A density of 1.4 g/cm³, within 0.2 g/cm³, is looked for among 11 crystals that contain hydrogen. Candidates are calculated singly with PET-OMAD-S in UPET.

The candidates are listed with their known mean atomic mass.

```
candidate,structure,mean atomic mass (u)
RbLiH2,P4/mmm,23.6
CdPtH6,R-3,39.2
Li2HCl,P4/mbm,12.6
K3NaH4S4,P1,22.7
CsKH2,P4/mmm,43.5
Ba2OsH6,Fm-3m,52.3
Ni2HN,P-4m2,33.1
MoH,P4_2/mmc,48.5
CaH2,Pnma,14.0
SiH2S,P4/mmm,15.5
Mg2OsH6,Fm-3m,27.2
```

Previous calculations on crystals that contain hydrogen mostly show a higher density for those with a higher mean atomic mass. The search was guided accordingly.

A first calculation for RbLiH2 yields 2.1 g/cm³. With the result above the target, K3NaH4S4 is calculated next, as its mean atomic mass of 22.7 u is lower. This yields 1.4 g/cm³. Since the result lies within the tolerance of the target, the search among the crystals is ended here, after two runs.